# Selecting among crystals of three elements by volume per atom

The aim is to find which of 15 crystals of three elements has a volume per atom of 33.9 Å³, to within 0.9 Å³. The volume per atom is calculated with PBE in VASP, one candidate at a time. The mean atomic mass of each candidate is already known and is listed below.

```
candidate	mean atomic mass (u)
Zn2SnO3 (P-3)	50
SrSn3Te4 (I4/mmm)	119
Y3Ge6S (Fm-3m)	73
Si7N8O2 (P1)	20
LuYO (P-3m1)	93
NaTaO3 (P4/mbm)	50
Be2CdS2 (C2/m)	39
ZnCdH4 (P4/mmm)	30
AlGa5N6 (P-3m1)	38
Nb2SnSe (P1)	96
LiRu3Os (P4mm)	100
Mg3ZnTe4 (P2)	81
ZrAl2N3 (P-6m2)	31
MgCdSe2 (P-3m1)	74
Al4Co3Ni (Pmmm)	43
```

Among crystals of three elements, a higher mean atomic mass has mostly gone with a larger volume per atom in earlier results, and the choice of candidates is guided by this.

First, Si7N8O2 is calculated, giving a volume per atom of 12.2 Å³.

Too low, so the search moves to a higher mean atomic mass. LiRu3Os, at 100 u, yields 16.7 Å³.

Since the result falls short of the target, SrSn3Te4 is chosen next for its higher mean atomic mass of 119 u. Its value is 34.4 Å³.

The search therefore ends here, after three runs, with this crystal as the answer.